For WMoN2 (P3m1), the biaxial strain in the (0001) plane that gives a mean nearest-neighbour distance of 1.9861 Å, within 0.0009 Å, is sought with PBEsol calculations in VASP. Only the settings -4.5, -3, -1.5 and 0 % are available for runs.

Starting at 0 % gives 1.9808 Å.

The first run sat at the edge of the settings and fell short. Only one side is left to try. -1.5 % comes next and yields 1.9860 Å. This is within tolerance of the target, 1.9861 Å, and the search ends after two runs.